## The pressure at which Si4Ge2Sn3C5 (Cm) reaches the wanted volume per atom

For Si4Ge2Sn3C5 (Cm), we want a volume per atom of 15.372 Å³ (within 0.030 Å³) and ask which pressure gives it. Calculations with PBE in GPAW 26.7.0 were used to find out. The calculations could be done at 0, 1.5, 3 and 4.5 GPa only.

The first run, at 0 GPa, gives 15.626 Å³. Since pressure lowers the volume per atom and our value was too high, it made sense to try 3 GPa next. That run gave 15.136 Å³. A linear estimate based on the last two runs gives about 1.6 GPa. We ran 1.5 GPa, as close to that as possible, and obtained 15.368 Å³. This meets the target: at 1.5 GPa, the value is 15.368 Å³, which is close enough to 15.372 Å³. We needed three runs in total.